### Screening of crystals that contain lead for a target effective electron mass

Sought: which of 10 crystals that contain lead has an effective electron mass of 0.29 mₑ, within 0.01 mₑ. The effective electron mass is calculated with PBE in VASP, one candidate at a time. Earlier calculations give the following values of band gap for the candidates.

\begin{tabular}{lrr}
\hline
candidate & structure & band gap (eV) \\
\hline
ZrSnPb2O6 & R3m & 3.0 \\
Pb2Br2O & Cmmm & 1.1 \\
SnPb2O4 & P4\_2/mbc & 2.1 \\
TlPbBr3 & Pnma & 2.7 \\
Cs2CdPbBr5Cl & P4/mmm & 1.5 \\
CsNaPb2F6 & R3 & 3.8 \\
ZrSiGePbO8 & P2 & 1.2 \\
Ge3PbSe3S & R3m & 0.5 \\
CaPbTe2 & P4/mmm & 1.1 \\
Zn3CdHgPbSe6 & Cm & 1.0 \\
\hline
\end{tabular}

Previous results for crystals that contain lead indicate that a larger band gap mostly comes with a larger effective electron mass. Candidates were chosen with this in mind.

The search starts with TlPbBr3, for which an effective electron mass of 0.41 mₑ is obtained.

The value lies above the target. A smaller band gap is therefore sought, and Cs2CdPbBr5Cl, at 1.5 eV, gives 0.32 mₑ.

Too high. Next comes ZrSiGePbO8, whose band gap is smaller (1.2 eV). Result: 0.33 mₑ.

Contrary to the rule of thumb, the value for ZrSiGePbO8 lies further from the target. Evidently more than the band gap matters. The search proceeds. To bring the result down, Zn3CdHgPbSe6 is calculated next, with a smaller band gap of 1.0 eV. It gives 0.29 mₑ.

The crystal sought has been found.